Which biaxial strain in the (100) plane puts the mean nearest-neighbour distance of Ti3NiSi4 (Pm) where we want it

The question is at which biaxial strain in the (100) plane the mean nearest-neighbour distance of Ti3NiSi4 (Pm) reaches 2.4192 Å, within 0.0010 Å. I answered it with PBEsol calculations in VASP 6.6.1. The choice is limited to -4.5, -3, -1.5 and 0 %, so any answer has to be one of those.

I started at −3 %, which gives 2.4114 Å.

The value so far is too low. Since stretching a crystal usually moves its atoms apart, the next setting to try is 0 %, and that gives 2.4279 Å.

A linear estimate from the last two runs says about −1.6 %. So the next run is at −1.5 %, the nearest available, giving 2.4193 Å.

That meets the target within the tolerance, and the search ends here.